The search covers 11 films that contain aluminium. The goal is a band gap within 0.040 eV of 0.914 eV, computed with PBE in VASP 6.6.1 for one candidate after another.

The table lists the mean nearest-neighbour distance of each candidate, taken from earlier calculations.

```
candidate        crystal structure                    film  mean nearest-neighbour distance (Å)
TaAl(11-20)                WC type                   5.9 Å                               2.7503
ScAlN2(010)                     Cm                  15.2 Å                               1.9253
Al5GaSb6(010)                   Cm                  19.8 Å                               2.6880
ZnAl3FeNi3(110)               P4mm                   4.1 Å                               2.4664
Al2SbP(11-20)                  R3m                   8.3 Å                               2.4412
Sc3Al2N5(010)                 Immm                   8.9 Å                               2.1147
Al4Cu(001)                    C2/m                  11.9 Å                               2.6450
InAlN2(010)                 Pmc2_1                  11.6 Å                               1.9543
Al5In2(11-20)                 R-3m                   7.7 Å                               2.8219
AlCoNi3Si3(100)                  –  8 Å, Al at the surface                               2.2995
AlInBi2(11-20)                R-3m                   4.3 Å                               2.8339
```

Among films that contain aluminium, a larger mean nearest-neighbour distance has mostly gone with a smaller band gap in earlier results, and the search uses this.

For Al5In2(11-20), the first candidate, the calculated band gap is 0.000 eV.

The result lies below the target. A crystal with a smaller mean nearest-neighbour distance comes next, ZnAl3FeNi3(110) (2.4664 Å), and gives 0.000 eV.

This is too low, so the next candidate has a smaller mean nearest-neighbour distance: Sc3Al2N5(010), at 2.1147 Å. It gives 0.719 eV.

By a linear estimate, the target corresponds to a mean nearest-neighbour distance of about 2.0193 Å. The next candidate is InAlN2(010), nearest at 1.9543 Å, which gives 0.894 eV.

This is the crystal the search was looking for. It took four runs.